# Search among crystals that contain niobium for a target density of states near the Fermi level

Which of 14 crystals that contain niobium has a density of states near the Fermi level of 0.568 states/eV per atom, within 0.010 states/eV per atom? Density of states near the Fermi level is calculated for one candidate at a time with PBEsol in VASP. Table: mean nearest-neighbour distance per candidate, from earlier calculations.

```
candidate           mean nearest-neighbour distance (Å)
NbCrSi (P-62m)                                     2.46
NbSn2B (R3m)                                       2.49
NbW2Si6 (C222)                                     2.54
KLaNb2O6 (I-42m)                                   2.14
Li2NbAuO4 (P-6m2)                                  2.00
Ta2NbWP4 (P3m1)                                    2.49
Ti2Ta2NbC5 (R3m)                                   2.19
Hf2TiNbSi4 (Pmmm)                                  2.62
Ta3NbC4 (Cmmm)                                     2.22
NbW (CsCl type)                                    2.78
Ta2NbVC2 (P3m1)                                    2.13
YNbCu2Si4 (P4mm)                                   2.51
Nb4Te3 (R-3m)                                      2.78
Ba2NbBiO6 (P4/mmm)                                 2.25
```

For crystals that contain niobium, earlier results indicate that the density of states near the Fermi level is mostly higher where the mean nearest-neighbour distance is larger. Candidates are selected accordingly.

1. The search starts with NbSn2B, which gives 0.483 states/eV per atom.
2. Since the value is below the target, NbW2Si6 is chosen for its larger mean nearest-neighbour distance (2.54 Å). Result: 0.244 states/eV per atom.
3. NbW2Si6 does not follow the rule of thumb: its result lies further from the target. Mean nearest-neighbour distance alone does not determine the outcome. Since the value is below the target, NbW is chosen for its larger mean nearest-neighbour distance (2.78 Å). Result: 0.570 states/eV per atom.

This is the crystal being searched for, and the search ends.